For YScSb (P4/nmm), the thickness of a film with (100) faces is changed until the density of states near the Fermi level comes to 1.438 states/eV per atom, within 0.020 states/eV per atom. Method: r2SCAN+SOC. Program: the unnamed code. Runs are available only at 4.3, 6.4, 8.6 and 10.7 Å.

Run 1 at 8.6 Å gives 1.136 states/eV per atom. Too low. A second run at 6.4 Å shows which way to go. It gives 1.269 states/eV per atom. That step was too small. The next run goes further, to 4.3 Å. It gives 1.444 states/eV per atom. That is close enough to 1.438 states/eV per atom. Search done after three runs.